In this example we had 8 crystals of space group Pmm2 that contain copper and wanted to find one with a density of 4.7 g/cm³, within 0.2 g/cm³. We calculated the density with PBE in GPAW 26.7.0, one candidate at a time. We already had the mean atomic mass of all candidates, as shown in the table below.

```
candidate,mean atomic mass (u)
ScCuSO,39
NiCuAgSn,87
Al5Cu3,41
ScCuTeO,63
In3Cu4Sn,90
ScCuSeO,51
InCuSO,57
Cu3Ag3Bi2,117
```

We used a trend seen in earlier results for crystals of space group Pmm2 that contain copper: those with a higher mean atomic mass mostly had a higher density. This guided which candidate we picked. We began with Cu3Ag3Bi2 and obtained a density of 10.1 g/cm³. The result was above the target. We therefore picked InCuSO, with a lower mean atomic mass of 57 u, and got 5.3 g/cm³. From a linear estimate through the last two points, the target lay near a mean atomic mass of 50 u. The nearest candidate left was ScCuSeO, with 51 u. Its result was 5.2 g/cm³. The last value was too high, so we looked for a lower mean atomic mass. With 41 u, Al5Cu3 fit, and it gave 4.7 g/cm³. The value lay within the tolerance, so this crystal was the one, and the search was complete after four runs.